On the pressure at which Ta2NbN3 (P-62m) attains a set density

Sought: the pressure at which the density of Ta2NbN3 (P-62m) reaches 12.20 g/cm³, within 0.02 g/cm³. This is answered by calculations with PET-MAD-S 1.6 in UPET 0.3.1. No settings other than 0, 2, 4 and 8 GPa are available for runs.

The search begins at 0 GPa, which gives 12.04 g/cm³. So far the result is too low. It is known that pressure raises the density. The next setting was therefore 2 GPa, which gave 12.12 g/cm³. The last two runs, joined by a straight line, point to about 4.0 GPa. At 4 GPa, the nearest available, 12.21 g/cm³ is obtained. This is within the tolerance of the target, and the search ends.

For reference, the runs are tabulated below in the order in which they were made.

\begin{tabular}{lr}
\hline
pressure (GPa) & density (g/cm³) \\
\hline
0 & 12.04 \\
2 & 12.12 \\
4 & 12.21 \\
\hline
\end{tabular}